To find the strain along [001] under uniaxial stress at which SrCaZr2O6 (I-42m) has a volume per atom of 13.90 Å³, within 0.01 Å³, a series of SevenNet-l3i5 calculations was run in SevenNet. Runs can be performed at -2, -1, 0, +1 and +2 %, and at no settings in between.

A first calculation at 0 % returns 13.98 Å³.
At this point the result is too high. It is known that stretching a crystal usually gives it more volume. This points the search toward -1 %, where the value is 13.92 Å³.
Since the change was in the right direction but too small, the next calculation goes further, to -2 %, and gives 13.87 Å³.
Both neighbouring settings, -2 % and -1 %, miss the tolerance, although the target of 13.90 Å³ lies between their results. The search therefore reports -1 % as the closest, with 13.92 Å³. Interpolating linearly between the two results gives an estimate of about -1.4 %.